Among 10 crystals that contain aluminium, the aim is to find one with an estimated Vickers hardness of 6.2 GPa, within 0.2 GPa, calculating one candidate at a time with PBEsol in VASP. Listed in the following table is the formation energy of each candidate, as obtained in earlier calculations.

\begin{tabular}{lrr}
\hline
candidate & structure & formation energy (eV/atom) \\
\hline
Al2InSb2As & I-4m2 & -0.156 \\
AlIn5As6 & Pmm2 & -0.227 \\
AlInAs2 & P-4m2 & -0.305 \\
Al3P2N & I-4m2 & -0.662 \\
Al2InSi3C3N3 & P31m & -0.627 \\
AlGaIn2As4 & P3m1 & -0.250 \\
Al2Ga2SbAs3 & P-4m2 & -0.265 \\
Al2GaSb2P & Imm2 & -0.198 \\
Al4GaInAs6 & C222 & -0.367 \\
Al3GaSb2As2 & Pmm2 & -0.222 \\
\hline
\end{tabular}

Among crystals that contain aluminium, a higher formation energy has mostly gone with a lower estimated Vickers hardness in earlier results, and the choice of candidates follows this. The first candidate is AlGaIn2As4, with an estimated Vickers hardness of 4.6 GPa. To bring the value up, the next candidate is AlInAs2, whose formation energy is lower at -0.305 eV/atom. The result is 4.8 GPa. The result is too low, so the next candidate should have a lower formation energy: Al4GaInAs6, at -0.367 eV/atom, which gives 5.6 GPa. Next comes Al2InSi3C3N3, chosen for its lower formation energy of -0.627 eV/atom because the last result was too low, and it yields 19.4 GPa. After four runs, the search ends without a match. Going by the results so far and the rule that guided the search, the wanted crystal should have a formation energy between -0.627 eV/atom and -0.367 eV/atom, yet none of the untried candidates falls in that range. The closest result was that of Al4GaInAs6, with 5.6 GPa.